Using PBEsol in GPAW 26.7.0, we vary the biaxial strain in the (001) plane for WMoSi4 (P2) until its density comes to 8.28 g/cm³, within 0.02 g/cm³. Runs are possible only at the following settings: -1, 0, +1 and +2 %.

Our first run is at +2 %. It yields 7.91 g/cm³.

The current result is too low. We know that stretching a crystal usually lowers its density, so we move to +1 %, and the value there is 8.03 g/cm³.

A straight line through the last two runs reaches the target at about −1.1 %. The nearest available setting is −1 %, which gives 8.27 g/cm³.

This is within the tolerance, so the search ends here.